# Screening of crystals that contain magnesium for a target elastic constant C12

To identify which of 9 crystals that contain magnesium reaches an elastic constant C12 of 28.6 GPa within 4.0 GPa, the elastic constant C12 is calculated candidate by candidate with MACE-MPA-0 as implemented in MACE.

The following table lists the candidates together with their volume per atom, taken from earlier calculations.

| candidate | structure | volume per atom (Å³) |
|---|---|---|
| MgSnPb4Te6 | P-3m1 | 33.50 |
| MgSnS2 | P4/mmm | 21.85 |
| Mg4TiSiO8 | F-43m | 10.32 |
| Mg8Hg4Te7Se4S | P3m1 | 32.44 |
| Mg4MnO5 | R-3m | 10.11 |
| Mg2HfSnO6 | R3 | 11.76 |
| Mg2ZrSnO6 | P4/mmm | 13.62 |
| Mg2SnO4 | spinel | 11.62 |
| MgInNi2 | Heusler | 14.84 |

For crystals that contain magnesium, it is known from earlier results that the elastic constant C12 is mostly lower where the volume per atom is larger. This relation served as a guide in the search.

Calculation of Mg2HfSnO6 as the first candidate yields 114.0 GPa. To lower the result, a crystal with a larger volume per atom is selected: Mg8Hg4Te7Se4S (32.44 Å³). Its calculation yields 28.5 GPa. The target of 28.6 GPa is reached by Mg8Hg4Te7Se4S, which gives 28.5 GPa.